**Finding a target bulk modulus among crystals that contain calcium**

The question was which of 16 crystals that contain calcium had a bulk modulus of 15.8 GPa, within 3.0 GPa. It was answered by PBEsol calculations in SIESTA, one candidate after another. The formation energy of each candidate was known from earlier calculations and is listed below.

| candidate | formation energy (eV/atom) |
|---|---|
| Ca3SnSe4 (Pm-3m) | −1.745 |
| Ca3Te2Se (P-6m2) | −1.763 |
| Ca6SiGeN2 (Fm-3m) | −0.915 |
| CaZn2SbAs (P3m1) | −0.483 |
| CaMg2Sb2 (P-3m1) | −0.736 |
| CaWS4 (I4_1/a) | −1.061 |
| CaLi4CdSi2 (R-3m) | −0.249 |
| SrCa (CsCl type) | 0.001 |
| SrCaO2 (P4/nmm) | −3.045 |
| CaO (rock salt) | −3.182 |
| SrCaNCl (R3m) | −1.795 |
| CaCuSe2 (P4/mmm) | −0.899 |
| Ca2PI (R-3m) | −1.605 |
| CaTaO3 (cubic perovskite) | −2.968 |
| Ca2PCl (R-3m) | −1.801 |
| Ca3PbF8 (Pm-3m) | −3.710 |

Among crystals that contain calcium, a higher formation energy mostly went with a lower bulk modulus in earlier results, and the search made use of this. The search started from Ca2PCl, which gave 39.2 GPa. Since the value was too high, CaWS4 was calculated next, as its formation energy of −1.061 eV/atom was higher. The result was 47.0 GPa. Against expectation from the formation energy, the result for CaWS4 moved away from the target. The search continued with other candidates. Being too high, this pointed to a crystal with a higher formation energy. The choice was CaLi4CdSi2, with −0.249 eV/atom, and it gave 44.2 GPa. The value exceeded the target, so the search moved to a higher formation energy, taking SrCa (0.001 eV/atom). It gave 15.6 GPa. This crystal met the target of 15.8 GPa and was therefore the one sought.